### Finding a suitable change in volume per atom among yttrium-doped crystals

The question was which of 11 yttrium-doped crystals would reach a change in volume per atom of -3.42 %, to within 0.20 %. To answer it, the change in volume per atom was calculated for one candidate after another with r2SCAN, using VASP. From earlier calculations, the distance to the site's neighbours of every candidate was already known. These values are listed below.

```
candidate  crystal structure                     defect  mean distance to neighbours (Å)
La2TaNbO8                 P2  Y-doped, cell of 24 atoms                            2.421
BaCl2               fluorite  Y-doped, cell of 24 atoms                            2.983
MgSc2S4               spinel  Y-doped, cell of 28 atoms                            2.707
HfSiO4                  Cmmm  Y-doped, cell of 24 atoms                            2.185
MgO2                    Pa-3  Y-doped, cell of 48 atoms                            2.244
HfIr3             Cu3Au type  Y-doped, cell of 32 atoms                            2.844
SrSiO3      cubic perovskite  Y-doped, cell of 40 atoms                            2.542
Ta2O5                   Cmmm  Y-doped, cell of 28 atoms                            2.227
InSb             zinc blende  Y-doped, cell of 32 atoms                            2.976
ZrSi2                   Cmcm  Y-doped, cell of 30 atoms                            2.876
ScNi2            cubic Laves  Y-doped, cell of 24 atoms                            2.927
```

For yttrium-doped crystals, earlier results had shown that a larger distance to the site's neighbours mostly went with a smaller change in volume per atom. The next candidate was chosen with this in mind. I started with Y-doped ScNi2, which gave 1.57 %. The value was too high. The next candidate therefore had a larger distance to the site's neighbours: Y-doped BaCl2, with 2.983 Å, which gave -3.39 %. The result was within the tolerance, so this crystal was the one looked for.